Which biaxial strain in the (100) plane gives ZrHfTi2O8 (C222) the volume per atom we want?

At which biaxial strain in the (100) plane does the volume per atom of ZrHfTi2O8 (C222) reach 12.88 Å³, to within 0.02 Å³? Calculations with r2SCAN in VASP 6.6.1 can answer that. The calculations can only be run at a fixed set of settings: -2, -1, 0, +1 and +2 %.

A first calculation is made at 0 %. It returns 12.78 Å³.

It is well established that stretching a crystal usually gives it more volume. Given that the current value is too low, +1 % is the natural next choice, and it yields 12.88 Å³.

This lands close enough to the target of 12.88 Å³, and the search stops there.